**Tuning the density of Ge2SeS (Pmn2_1) through the pressure**

Using SIESTA at the optB88-vdW level, I search for the pressure that brings the density of Ge2SeS (Pmn2_1) to 4.96 g/cm³, with a tolerance of 0.03 g/cm³. The settings available to me were 0, 1.5, 3 and 4.5 GPa, and I have no results in between.

The initial run at 0 GPa gives a value of 4.48 g/cm³.

At this point my result was too low. It is known that pressure raises the density, so the next setting I chose was 1.5 GPa, and it yielded 4.70 g/cm³.

A linear estimate from the last two points gives about 3.3 GPa. I therefore run at 3 GPa, the nearest available setting, and get 4.87 g/cm³.

The last step went in the right direction but not far enough, so I continue to 4.5 GPa. This gives 5.02 g/cm³.

I end this search without a suitable setting. The target of 4.96 g/cm³ falls between the results of the neighbouring settings 3 GPa and 4.5 GPa, and both lie outside the tolerance. The better of them is 4.5 GPa, giving 5.02 g/cm³. A straight-line estimate between them puts the target near 3.9 GPa.

For completeness, I list every run in the sequence in which it was carried out.

```
pressure (GPa)  density (g/cm³)
0                          4.48
1.5                        4.70
3                          4.87
4.5                        5.02
```